Which crystal, of 12 crystals that contain aluminium, reaches a band gap of 3.978 eV, within 0.080 eV? Candidates are calculated singly with r2SCAN in VASP. Each candidate's mean nearest-neighbour distance is already known from earlier calculations, as listed below.

| candidate | mean nearest-neighbour distance (Å) |
|---|---|
| YScAl2N4 (Cmmm) | 2.198 |
| Y3Ta2Al3O14 (C2) | 1.854 |
| TaAl5Pt2 (I4/mmm) | 2.594 |
| Al3Ga2InP6 (P31m) | 2.379 |
| Na3Al3Ga2N6 (P-6) | 1.936 |
| InAlN2 (Pmc2_1) | 1.956 |
| AlAgSe2 (P-4m2) | 2.471 |
| TaNbAl10 (P312) | 2.782 |
| Al2Ni2CuPt (P-4m2) | 2.420 |
| TiAlFeCo (F-43m) | 2.495 |
| Al6Sb3As2P (P3m1) | 2.512 |
| YAlInN3 (P3m1) | 2.241 |

Earlier results for crystals that contain aluminium suggest that a larger mean nearest-neighbour distance usually comes with a smaller band gap. The search uses this. For Al2Ni2CuPt, the first candidate, the band gap comes out as 0.000 eV. Too low. Next comes Na3Al3Ga2N6, with a smaller mean nearest-neighbour distance of 1.936 Å. Result: 0.000 eV. The last result is too low. A smaller mean nearest-neighbour distance points to Y3Ta2Al3O14 (1.854 Å), which gives 3.952 eV. That matches 3.978 eV within the tolerance. The search stops after three runs.